This section determines, by rev-vdW-DF2 calculations in VASP, the biaxial strain in the (0001) plane that brings the density of MoTe2 (P6_3/mmc) to 7.58 g/cm³ with a tolerance of 0.02 g/cm³. The set of permitted settings is limited to -1.5, -0.75, 0, +0.75 and +1.5 %, and any run must use one of these.

A first calculation at 0 % returns 7.67 g/cm³. It is known that stretching a crystal usually lowers its density. With the present value too high, the search therefore moves to +1.5 %, which returns 7.50 g/cm³. A straight line through the last two runs reaches the target at about +0.79 %. The nearest available setting is +0.75 %, which gives 7.58 g/cm³. The result is within tolerance, which concludes the search.

All runs discussed in this section are collected in the table below, in chronological order.

\begin{tabular}{lr}
\hline
strain (\%) & density (g/cm³) \\
\hline
0 & 7.67 \\
1.5 & 7.50 \\
0.75 & 7.58 \\
\hline
\end{tabular}